Using VASP 6.6.1 with PBE, we search for the biaxial strain in the (0001) plane at which the density of LaAl2BiO6 (R32) equals 7.534 g/cm³ within 0.020 g/cm³. Calculations can only be run at the following settings: -1.5, -0.75, 0, +0.75 and +1.5 %.

At 0 %, the first calculation gives 7.438 g/cm³. The value so far is too low. Since stretching a crystal usually lowers its density, the next setting should be -0.75 %, which gives 7.523 g/cm³. The target of 7.534 g/cm³ is met within the tolerance, and the search ends here.